The question was which of 13 crystals of the NiAs type has a minimum optical phonon frequency of 111.83 cm⁻¹, within 3.00 cm⁻¹. We calculated the minimum optical phonon frequency for one candidate at a time with PBE in Quantum ESPRESSO 7.5.

The volume per atom of each candidate was already known from earlier calculations and is listed below.

\begin{tabular}{lr}
\hline
candidate & volume per atom (Å³) \\
\hline
LiCl & 17.0 \\
NbN & 10.9 \\
TaN & 10.9 \\
MgTe & 26.7 \\
LiI & 27.1 \\
PtBi & 23.7 \\
ZnS & 16.8 \\
GeSn & 25.2 \\
RhBi & 21.6 \\
BaO & 21.2 \\
LiBr & 20.8 \\
PdBi & 23.2 \\
SiGe & 18.4 \\
\hline
\end{tabular}

The choice followed earlier results for crystals of the NiAs type, in which a larger volume per atom was mostly accompanied by a lower minimum optical phonon frequency.

We started with NbN, which gave 167.03 cm⁻¹. This was too high, so a crystal with a larger volume per atom came next: LiCl, whose volume per atom is 17.0 Å³. It gave 110.08 cm⁻¹. So this was the crystal in question, found after two runs.